Which of 13 crystals that contain zinc has a mean nearest-neighbour distance of 2.372 Å, within 0.030 Å? We calculate the mean nearest-neighbour distance for one candidate at a time with MACE-MPA-0 in MACE.

The candidates and their known mean atomic mass are as follows.

```
candidate	structure	mean atomic mass (u)
Zn4SeS3	P3m1	54.58
Zn4PbS5	I-4m2	62.90
Mg2Zn4SeS5	P3m1	45.78
ZnCu3	Pmmm	64.00
TiZnCu2S4	Pmn2_1	46.07
Cs4ZnAsP	R3m	100.42
Zn3HgTe2SeS	P3m1	95.37
ZnRh2O4	spinel	47.89
ZnCd3O4	P-43m	58.33
ZnAl3GaCdO8	P-1	32.60
Zn3AgSbO6	R-3c	47.43
ZnGeO3	R3c	37.20
Mg3ZnCd4O8	P1	44.75
```

Among crystals that contain zinc, earlier results indicate that the mean atomic mass and the mean nearest-neighbour distance tend to rise together. This is used to guide the choice. Starting with Zn4PbS5, the calculation gives 2.412 Å. Too high, so a lower mean atomic mass is called for. The next choice is Zn4SeS3, at 54.58 u, and it yields 2.372 Å. So this crystal is the one sought, found in two runs.